**Finding the biaxial strain in the (001) plane that gives AlAs (zinc blende) its wanted maximum zone-centre phonon frequency without LO shift**

Calculations with r2SCAN in VASP tell us at which biaxial strain in the (001) plane the maximum zone-centre phonon frequency without LO shift of AlAs (zinc blende) equals 353.2 cm⁻¹ within 0.7 cm⁻¹. The available runs use -1.5, -0.75, 0, +0.75 and +1.5 %, and nothing lies in between.

Starting at +0.75 %, we find 356.1 cm⁻¹. This is too high, and a single run does not show which way to go. A second run at 0 % gives 359.0 cm⁻¹. From a straight line through the last two points, the target lies at about +1.50 %. The nearest setting, +1.5 %, gives 353.0 cm⁻¹. This lies within the tolerance, so the search stops after three runs.

The next table sums up the runs in the order in which the text describes them.

```
strain (%)  max. phonon at Γ, no LO shift (cm⁻¹)
0.75                                       356.1
0                                          359.0
1.5                                        353.0
```